# A target band gap among crystals of space group P-6m2

Which of 13 crystals of space group P-6m2 has a band gap of 1.422 eV, within 0.200 eV? We calculate the band gap for one candidate at a time, using G0W0@PBE in ABINIT 10.8.3. These results rest on structures relaxed with PBE, which is another method than the one used here.

We start from what is known. The following table lists the mean atomic mass of each candidate.

```
candidate   mean atomic mass (u)
Y2Se2S                     73.56
LiInO2                     38.44
Ag3BrCl2                   79.07
RbBa2PCl2                  77.00
LiScO2                     20.97
Na3BrCl2                   36.63
InAlN2                     42.45
La2Se2S                    93.56
CsBa2AsCl2                 92.23
RbPb2PBr2                 115.11
Be2GaN2Cl                  25.20
CsBa2PCl2                  84.91
YBe2N2Cl                   28.40
```

Earlier results for crystals of space group P-6m2 show that those with a higher mean atomic mass mostly have a smaller band gap. We use this to guide the choice. We begin with Be2GaN2Cl. Its band gap comes out as 2.531 eV. That is too high, so next we pick a crystal with a higher mean atomic mass: LiInO2, at 38.44 u. It gives 1.548 eV. This crystal meets the target of 1.422 eV. The search took two runs.